Using the unnamed code with PBE+D3(BJ), we search for the strain along [0001] under uniaxial stress at which the volume per atom of Al2O3 (R-3) comes to 9.090 Å³ within 0.010 Å³. The choice is restricted to the settings -1, 0, +1 and +2 %, since runs are possible at these values only.

The search begins at -1 %, with a result of 8.952 Å³. It is well established that stretching a crystal usually gives it more volume. With the current value too low, the sensible next choice is +1 %, and it yields 9.087 Å³. That is within the tolerance, so the search stops here.